### Biaxial strain in the (0001) plane needed for a chosen density in GaBO3 (R-3c)

We look for the biaxial strain in the (0001) plane at which GaBO3 (R-3c) has a density of 4.86 g/cm³. A deviation of up to 0.02 g/cm³ is accepted. Each run is a PBE calculation with VASP 6.6.1. Runs can be done at -3, -1.5, 0, +1.5 and +3 % and nowhere else. Any answer has to come from one of these settings.

The search begins at +1.5 %, with a result of 4.68 g/cm³.

The last result is too low. The relevant physics is that stretching a crystal usually lowers its density. 0 % lies on the side this suggests. Its result is 4.78 g/cm³.

From a linear estimate, the target lies at about -1.2 %. We pick -1.5 %, the nearest available setting, and get 4.87 g/cm³.

The result falls within the tolerance. The search is done, with three runs in total.